The task is to locate the biaxial strain in the (100) plane for which the in-plane stress of CoNi2S4 (spinel) equals -2.14 GPa, with a tolerance of 0.40 GPa. All runs use PET-MAD-S 1.6 in UPET 0.3.1. Because the runs were restricted to -2, -1, +1 and +2 %, intermediate settings are not considered here.

The first run, at -2 %, gives -4.30 GPa.
It is known that more stretching needs more tensile stress. With the current value too low, the search therefore continues at +1 %, where the result is 2.06 GPa.
According to a linear estimate from the last two runs, the target lies at about -1.0 %. A run at the nearest available setting, -1 %, gives -2.09 GPa.
This lies within the tolerance, and the search ends.